This section records a search among 11 single layers for one with a band gap of 0.6 eV, within 0.1 eV. Each candidate was calculated in turn with rVV10 in the unnamed code. Values of the mean nearest-neighbour distance from earlier calculations are available for all candidates. They are listed here.

```
candidate   mean nearest-neighbour distance (Å)
MgMn2O8                                  1.6516
Cr2SiGeTe6                               2.5942
W2Mo3Se7S3                               2.5040
Mo2SeS3                                  2.4537
CoPd5I2                                  2.7555
GeSnF4                                   2.0077
SnO                                      2.1630
Al2GaTe3                                 2.6054
ZrHfTe2Se2                               2.7777
CrSiTe3                                  2.5569
Bi4Sb2Te8S                               3.0732
```

I relied on a trend seen in earlier results for single layers: where the mean nearest-neighbour distance is larger, the band gap mostly falls.

My first calculation was for ZrHfTe2Se2. The result is 0.0 eV. Since the result is too low, the next candidate has a smaller mean nearest-neighbour distance. I chose Cr2SiGeTe6 (2.5942 Å), which gives 0.4 eV. A straight line through the last two results puts the target at a mean nearest-neighbour distance of about 2.5025 Å. Of the remaining candidates, W2Mo3Se7S3 comes closest (2.5040 Å), and it gives 1.5 eV. The linear estimate from the last two results is a mean nearest-neighbour distance of about 2.5778 Å. Among the remaining crystals, CrSiTe3 with 2.5569 Å is nearest, and its result is 0.5 eV. I therefore take this crystal as the answer to the search, after four runs in total.